Locating a chosen longitudinal speed of sound within crystals of space group Amm2

Among 15 crystals of space group Amm2, I searched for one whose longitudinal speed of sound equals 4.906 km/s to within 0.080 km/s, using SevenNet-l3i5 calculations in SevenNet, one candidate at a time.

From earlier calculations, I have the following values of mean nearest-neighbour distance for the candidates.

| candidate | mean nearest-neighbour distance (Å) |
|---|---|
| La3AlO6 | 2.131 |
| Ba2SrZr3O9 | 2.249 |
| Hf2Co4SiGe3 | 2.378 |
| Y2AlFe2Sb | 2.669 |
| RuWO5 | 1.905 |
| HfTiPb2O6 | 2.046 |
| Hf2Co4Si3Ge | 2.358 |
| Al3InAs3P | 2.460 |
| Zr2HfNbO8 | 2.073 |
| Al10GaInAs12 | 2.489 |
| Cu4Au3PdSn4 | 2.689 |
| CaTaNb2O6 | 2.070 |
| Sr2HfTiO6 | 2.091 |
| Cr3Rh5 | 2.608 |
| CoNiB2 | 1.954 |

In earlier results for crystals of space group Amm2, the ones whose mean nearest-neighbour distance is larger mostly have a longitudinal speed of sound that is lower. This trend, which I apply only within crystals of space group Amm2, guided the choice. The first candidate is Ba2SrZr3O9, whose longitudinal speed of sound comes out as 6.329 km/s. The value is above the target. Moving to a larger mean nearest-neighbour distance, I calculated Cr3Rh5, whose mean nearest-neighbour distance is 2.608 Å, and found 5.486 km/s. To bring the result down, I turned to Cu4Au3PdSn4, which has a larger mean nearest-neighbour distance of 2.689 Å. Its result is 3.332 km/s. From a linear estimate based on the last two results, the target corresponds to a mean nearest-neighbour distance near 2.630 Å. The closest remaining candidate is Y2AlFe2Sb, with 2.669 Å. Its result is 4.879 km/s. The search therefore ends here, with this crystal as the one sought.